At which biaxial strain in the (001) plane does Cu4Pd (P4_2/m) reach a strain normal to the plane of -2.8 %, within 0.4 %? This is answered with r2SCAN calculations in VASP. Only the settings -2.4, -1.2, +1.2 and +2.4 % are available for calculation.

A first calculation at -1.2 % gives 1.8 %. The last result was too high. The relevant physical fact is that a crystal that is stretched in a plane usually gets thinner across it. Accordingly, +2.4 % was chosen next. This run gave -3.6 %. The target is bracketed by the runs at -1.2 % and +2.4 %. The run at +1.2 % yields -1.7 %. The search stops at the neighbouring settings +1.2 % and +2.4 %. The target of -2.8 % lies between the two results. Neither of them is within the tolerance. We report +2.4 % as the closest, with -3.6 %. A straight-line estimate between the two gives about +1.9 %.